Which biaxial strain in the (100) plane gives CsNbWO6 (Imma) the wanted volume per atom

We search for the biaxial strain in the (100) plane that brings the volume per atom of CsNbWO6 (Imma) to 15.95 Å³, allowing 0.06 Å³, using r2SCAN in the unnamed code. The setting can take the values 0, +1.5, +3 and +4.5 %, and runs at intermediate settings are not possible.

A first run at 0 % yields 15.62 Å³. The current result is too low, and stretching a crystal usually gives it more volume. The search accordingly continues with +1.5 % and obtains 15.99 Å³. That meets the target of 15.95 Å³ within the tolerance. The search ends after two runs.